# Search over biaxial strain in the (10-10) plane for a target strain normal to the plane in ZnAu5Pt6 (P-6m2)

Calculations with PBEsol in VASP 6.6.1 serve to locate the biaxial strain in the (10-10) plane at which ZnAu5Pt6 (P-6m2) reaches a strain normal to the plane of 0.672 %, within 0.200 %. Only the settings -1.6, -0.8, +0.8 and +1.6 % were available for the runs.

At -1.6 %, the first run yields 1.625 %. With the value too high, the choice of the next setting follows from the fact that a crystal that is stretched in a plane usually gets thinner across it. It is +0.8 %, with a result of -0.738 %.

A straight line through the last two runs reaches the target at about -0.63 %. The nearest available setting is -0.8 %, which gives 0.788 %. With this value inside the tolerance, the search stops after three runs.